The task: find the biaxial strain in the (001) plane that gives Si11Ge (Cm) a density of 2.692 g/cm³, within 0.004 g/cm³. We use r2SCAN in VASP 6.6.1. The available runs use -2.4, -1.6, -0.8 and 0 %, and nothing lies in between.

The first run, at 0 %, gives 2.601 g/cm³. At this point the value is too low. The next run uses -0.8 %, because stretching a crystal usually lowers its density, and it gives 2.630 g/cm³. From a straight line through the last two points, the target lies at about -2.51 %. The nearest setting, -2.4 %, gives 2.690 g/cm³. The search ends here, since the result matches 2.692 g/cm³ within the tolerance.